Search among lead-doped crystals for a given substitution energy

Which of 11 lead-doped crystals comes to a substitution energy of 3.1 eV, within 0.2 eV? Calculations with PBE in VASP 6.6.1, made one candidate at a time, answer this. I list below the change in volume per atom of the candidates, as known from earlier calculations.

```
candidate   crystal structure                                                               defect  change in volume (%)
Mg2CuAgAs2              P-4m2                                           Pb-doped, cell of 24 atoms                 2.882
TiS                   WC type                                           Pb-doped, cell of 36 atoms                 3.938
ScAlN2                   C2/m                                           Pb-doped, cell of 24 atoms                 8.012
LiPd3              Cu3Au type                                           Pb-doped, cell of 32 atoms                 2.748
Al2SbAs                 P-4m2                                           Pb-doped, cell of 32 atoms                 2.471
Li2HfWO6                   R3                                           Pb-doped, cell of 40 atoms                 5.595
GaAlN2                   C222  Pb-doped, −0.5% biaxial strain in the (110) plane, cell of 32 atoms                 2.866
GaIn2As2P                P3m1                                           Pb-doped, cell of 24 atoms                 1.920
GaFe3O6                    R3                                           Pb-doped, cell of 40 atoms                 3.402
ScFeBi2O6                  R3                                           Pb-doped, cell of 30 atoms                -2.858
ScAl2GaS6                  R3                                           Pb-doped, cell of 30 atoms                 7.764
```

Among lead-doped crystals, a larger change in volume per atom has mostly gone with a higher substitution energy in earlier results. This guided the choice of candidates.

I began with Pb-doped ScAlN2, which gave 6.1 eV. With the result too high, a smaller change in volume per atom was called for, and Pb-doped GaFe3O6 (3.402 %) came next, giving 3.0 eV. Its value matches the target of 3.1 eV within the tolerance, so this is the crystal I was looking for.